**Control of the mean nearest-neighbour distance of CdSe (wurtzite) by thickness of a film with (10-10) faces**

We determine, with MACE-MPA-0 in MACE, the thickness of a film with (10-10) faces at which CdSe (wurtzite) attains a mean nearest-neighbour distance of 2.6159 Å to within 0.0020 Å. The accessible settings are restricted to 3.8, 7.6, 11.4 and 15.2 Å.

The first run, at 15.2 Å, gives 2.6553 Å.

The opening run at an extreme setting came out too high, which leaves settings on one side only. At 7.6 Å, the value is 2.6248 Å.

The step went the right way but not far enough, so 3.8 Å follows. It gives 2.6166 Å.

With this result within tolerance, the search for 2.6159 Å ends.